### Which biaxial strain in the (001) plane brings MoGe2 (I4/mmm) to the wanted volume per atom?

The task is to find the biaxial strain in the (001) plane that brings the volume per atom of MoGe2 (I4/mmm) to 15.483 Å³, within 0.020 Å³. Calculations with PBE in CP2K 2026.2 answer it. We restrict the search to -1, -0.5, 0, +0.5 and +1 %, since the setup allows runs at these settings only.

The first run, at 0 %, gives 15.712 Å³. The last run leaves the value too high. It is known that stretching a crystal usually gives it more volume. Accordingly, the next run takes -1 %, giving 15.473 Å³. This lies within the tolerance, and the search closes after two runs.